# Screening crystals that contain potassium by Young's modulus

Which of these 11 crystals that contain potassium has a Young's modulus of 54.53 GPa, give or take 8.00 GPa? We work through them one by one with PBE runs in VASP. Below is the mean nearest-neighbour distance per candidate, as found in earlier calculations.

```
candidate          structure  mean nearest-neighbour distance (Å)
KNa3Se2                P-4m2                               3.0511
K2IBr                 P4/mmm                               3.6094
RbKIBr                P4/mmm                               3.5434
KPdF3       cubic perovskite                               2.3282
CsKICl                   R3m                               3.4468
KCdF3       cubic perovskite                               2.4204
Cs3KAg2Sb2                Pm                               3.2901
KZnF3       cubic perovskite                               2.2373
KLiTa2O6                Cmmm                               2.1435
KLaZr2O6               Fm-3m                               2.2542
KNaSe           half-Heusler                               3.1829
```

For crystals that contain potassium, past results show mean nearest-neighbour distance and Young's modulus mostly moving in opposite directions: a larger mean nearest-neighbour distance, a lower Young's modulus. That steers the search.

KLiTa2O6 goes first and gives 254.02 GPa.

Too high, so we chose RbKIBr, with a larger mean nearest-neighbour distance of 3.5434 Å. It gives 15.02 GPa.

Going by a linear estimate, the target sits at a mean nearest-neighbour distance of about 3.3120 Å. We ran Cs3KAg2Sb2 (3.2901 Å), the closest left, and got 14.49 GPa.

The result for Cs3KAg2Sb2 goes against the guide, so there is more at play than mean nearest-neighbour distance. We keep going. Since the result falls short of the target, I choose KNa3Se2, with a smaller mean nearest-neighbour distance of 3.0511 Å. It yields 25.10 GPa.

Linear estimate: a mean nearest-neighbour distance of about 2.3882 Å. The nearest remaining candidate is KCdF3 at 2.4204 Å, which gives 55.61 GPa.

This is the crystal we were looking for, found after five runs.